The question addressed is which biaxial strain in the (010) plane brings the minimum direct gap of Zn3HgSe2S2 (Amm2) to 2.590 eV, within 0.008 eV. Answers are obtained from PBE0@PBE calculations carried out in GPAW. Prior to these calculations, all structures were relaxed with PBEsol. Calculations are available only at the following settings: -1, 0, +1 and +2 %.

The first run, at +2 %, gives 2.348 eV.
The first run lay at the limit of the available settings, and its value is too low. Of the settings left, 0 % is taken next. The result is 2.585 eV.
This is within the tolerance around the target, and no further runs are needed. The search required two runs in total.